## Finding a crystal with a target elastic constant C11 among crystals of space group R3m

I ask which of 12 crystals of space group R3m has an elastic constant C11 of 165.45 GPa, within 6.00 GPa, and calculate the elastic constant C11 one candidate at a time with SevenNet-0 in SevenNet.

I start from the mean nearest-neighbour distance values of the candidates, known from earlier calculations and collected in the following table.

| candidate | mean nearest-neighbour distance (Å) |
|---|---|
| Sc2Al2SiC2 | 2.191 |
| AlGa4SbAs4 | 2.497 |
| ScInSe2 | 2.862 |
| CdHgTeS | 2.663 |
| Mg2Cd3SeS4 | 2.522 |
| ScAlO3 | 1.926 |
| BaHfO2F2 | 2.211 |
| CaHfO2F2 | 2.159 |
| Al4Sb3As | 2.604 |
| Al2CuAg | 2.622 |
| In7As6P | 2.652 |
| MgZn2CdO4 | 2.019 |

For crystals of space group R3m, earlier results indicate that the elastic constant C11 is mostly lower where the mean nearest-neighbour distance is larger. This guides my choice.

For the first candidate, In7As6P, the calculation gives 67.67 GPa. The value lies below the target, so I select BaHfO2F2, with a smaller mean nearest-neighbour distance of 2.211 Å. I find 137.32 GPa. Drawing a straight line through the two most recent results, I place the target at a mean nearest-neighbour distance of about 2.033 Å. Among those left, MgZn2CdO4 (2.019 Å) lies nearest and gives 164.23 GPa. This crystal matches the target of 165.45 GPa within the tolerance, so it is the one I was looking for. The search took three runs.